Reaching a target band gap in Cs2AgBiBr6 (Fm-3m) through the pressure

Runs with LDA in GPAW were used to locate the pressure at which the band gap of Cs2AgBiBr6 (Fm-3m) equals 0.846 eV to within 0.010 eV. Runs are restricted to the following settings: 0, 1.5, 3 and 4.5 GPa.

The first run, at 0 GPa, gives 0.918 eV.

The first result, taken at the outermost setting, exceeded the target. The search can only move one way from there, so 1.5 GPa followed, giving 0.847 eV. That result is within the tolerance of the target, which ends the search.